# Finding the share of Sb replaced by Bi that gives Sb2S3 (C2/m) the wanted density

We're searching for the share of Sb replaced by Bi that gives Sb2S3 (C2/m) a density of 6.20 g/cm³, plus or minus 0.10 g/cm³, by running rev-vdW-DF2 in VASP at several settings. We can only run the calculation at a fixed set of settings, namely 0, 25, 50, 75 and 100 %.

At 100 %, the first calculation comes out at 6.72 g/cm³. So the opening run was at the edge of the range, and it gave too high a value. There is no room to go further out, which means every remaining candidate is on one side. We take 50 % next and get 5.66 g/cm³. A linear estimate from the last two points puts the target near 75 %. So we go to 75 %, the closest available setting, and get 6.18 g/cm³. This is close enough to the target of 6.20 g/cm³, and we can stop.